Adjusting share of Hf replaced by W to reach a target gap between filled and empty levels for HfO2 (P4_2/nmc)

Using r2SCAN in the unnamed code, I search for the share of Hf replaced by W that gives HfO2 (P4_2/nmc) a gap between filled and empty levels of 5.225 eV, with a tolerance of 0.200 eV. Runs are possible at 0, 6.25, 12.5 and 25 %, and at no settings outside this list.

At 6.25 %, the first calculation yields 1.996 eV. Since the result is too low and one point does not show the direction, I add a run at 12.5 %. It yields 1.738 eV. Going the other way from the last step, I run at 0 % and obtain 5.264 eV. The value is within the tolerance, which completes the search in three runs. Exactly 5.225 eV would lie at about 0.07 %, interpolated between the runs.